For GaInSbN (P3m1), the aim is to locate the biaxial strain in the (0001) plane at which the density equals 5.613 g/cm³ within 0.010 g/cm³. The runs below were done with PBE in CP2K. For this question the available runs cover 0, +1, +2 and +3 % only.

Starting at 0 %, the calculation gives 5.853 g/cm³. So far the result is too high. It is known that stretching a crystal usually lowers its density, so +2 % is the natural next step, and it gives 5.687 g/cm³. By a linear estimate from the last two runs, the target should lie near +2.9 %. Using the closest available setting, +3 %, gives 5.607 g/cm³. This meets the target of 5.613 g/cm³ within the tolerance, and the search is complete.